### Finding the pressure that gives RbBr (rock salt) a chosen minimum direct gap

In this part I wanted to find out at which pressure the minimum direct gap of RbBr (rock salt) reaches 4.297 eV, within 0.020 eV. To answer this I ran calculations with LDA in PySCF 2.15.1. The crystal structures used here had already been relaxed with r2SCAN. Only 0, 1, 2, 3 and 4 GPa could be used as settings in my runs.

For a starting point I chose 0 GPa. This gave 3.831 eV. Since I had started at one end of the range and the result was too low, I could only move in one direction. I chose 2 GPa next, and it gave 4.098 eV. That step was in the right direction, though not large enough, so I kept going to 3 GPa. There I got 4.204 eV. A straight line through the last two runs reaches the target at about 3.9 GPa. The nearest setting I could use was 4 GPa, and it gave 4.299 eV. The result is within the tolerance, which ended the search after four runs.